Target minimum direct gap within crystals of four elements

Using r2SCAN in GPAW, candidates from 12 crystals of four elements are calculated in turn to find a minimum direct gap of 0.7 eV, within 0.1 eV.

For guidance, the known mean atomic mass of all candidates:

| candidate | mean atomic mass (u) |
|---|---|
| ZrPtSn2S8 (C2/m) | 65.0 |
| Sr2WTeO8 (I-4) | 51.2 |
| Na2SrSiS4 (I-42m) | 36.2 |
| Hg2PbTe2Se (Imm2) | 157.1 |
| LaYSc2O6 (R32) | 41.4 |
| Pd2TeSeS2 (Pc) | 80.6 |
| Ca2CdGeO5 (Pmm2) | 38.4 |
| Cd4Si3GeN8 (P1) | 44.9 |
| TiAl2PbO6 (R32) | 40.5 |
| TaNbAl2O8 (Pnc2) | 38.0 |
| ScAlBiN3 (P3m1) | 53.8 |
| YSc2AlO6 (P-6m2) | 30.2 |

Guide for the choice: in earlier results for crystals of four elements, mean atomic mass and minimum direct gap mostly move in opposite directions, a higher mean atomic mass with a smaller minimum direct gap. The first candidate is Pd2TeSeS2. Its minimum direct gap comes out as 1.0 eV. That is too high, so the next candidate should have a higher mean atomic mass: Hg2PbTe2Se, with 157.1 u, which gives 0.7 eV. This is the crystal sought, and the search ends.